Which of 9 crystals of space group Cm has a longitudinal speed of sound of 6.055 km/s, within 0.100 km/s? To find out, the longitudinal speed of sound was calculated for one candidate after another with PET-OMAD-S in UPET.

Values of the mean nearest-neighbour distance from earlier calculations are available for all the candidates and are listed in the table.

```
candidate      mean nearest-neighbour distance (Å)
AlGa3In2P6                                  2.3874
Al4Sb2AsP                                   2.4745
Si4Ge5Sn                                    2.4152
Si3Ge11                                     2.4133
W5Mo2C7                                     2.1843
In2IBr                                      3.0934
Ge2SnS3                                     2.5422
ScAl2In3N6                                  1.9853
Al2GaIn3As3P3                               2.4715
```

The choice of candidates was guided by earlier results for crystals of space group Cm, in which a larger mean nearest-neighbour distance is mostly accompanied by a lower longitudinal speed of sound.

The first candidate is Al2GaIn3As3P3, and its longitudinal speed of sound comes out as 4.880 km/s. As this is too low, a crystal with a smaller mean nearest-neighbour distance was needed, and W5Mo2C7, at 2.1843 Å, gives 7.007 km/s. Based on a straight line through the last two results, the mean nearest-neighbour distance needed is about 2.3128 Å. The closest remaining candidate is AlGa3In2P6 (2.3874 Å), giving 5.478 km/s. The search therefore ended without a match. On the basis of the results so far and the rule guiding the search, the crystal being sought should have a mean nearest-neighbour distance between 2.1843 Å and 2.3874 Å, yet none of the untried candidates falls within that range. The closest result was that of AlGa3In2P6, at 5.478 km/s.